**Finding the pressure that gives RbLiMgF4 (P4/mmm) a wanted band gap**

We want to find the pressure at which RbLiMgF4 (P4/mmm) attains a band gap of 9.69 eV, to within 0.01 eV. This is done with a series of calculations using G0W0@PBE in VASP 6.6.1. The structures used here were not relaxed with the same method but had been relaxed beforehand with PBEsol. The calculations, however, can only be carried out at 0, 2, 4 and 8 GPa, and at no other settings.

A first calculation at 0 GPa returns 9.40 eV. With the first setting at the end of the range giving a value that is too low, there is only one direction left in which to look. The search therefore continues with 4 GPa, which yields 9.63 eV. Moving further in the same direction, to 8 GPa, follows from the last step having come up short. The result there is 9.69 eV. The result is close enough to the target value of 9.69 eV to fall within the tolerance, and the search is complete after three runs.